It is to be determined at which strain along [001] under uniaxial stress the volume per atom of AlGaIn2Sb2As2 (Cm) is 29.24 Å³, with a tolerance of 0.02 Å³. PBEsol calculations in CP2K are used for this. Calculations can be carried out only at the following settings: -1.6, -0.8, 0, +0.8 and +1.6 %.

A first run was made at 0 %, giving 29.03 Å³. The result so far is too low. Given that stretching a crystal usually gives it more volume, the appropriate next setting is +0.8 %, and the value obtained with it is 29.14 Å³. Drawing a straight line through the last two results gives about +1.53 % for the target. At +1.6 %, the nearest setting available, 29.25 Å³ was found. As the target is reached within the tolerance, the search is stopped. Three runs were made in all.